The aim was to find the biaxial strain in the (001) plane for which Al2CdTe4 (I-4) has an in-plane stress of −0.6 GPa, to a tolerance of 0.1 GPa. Calculations were carried out with LDA in GPAW 26.7.0. Runs are available at -3, -1.5, +1.5 and +3 % and at no other settings.

The first run was performed at +1.5 % and gave 0.6 GPa. The value obtained so far was too high. Since more stretching needs more tensile stress, the next run used −1.5 %, which gave −0.7 GPa. With this value inside the tolerance, the search was concluded.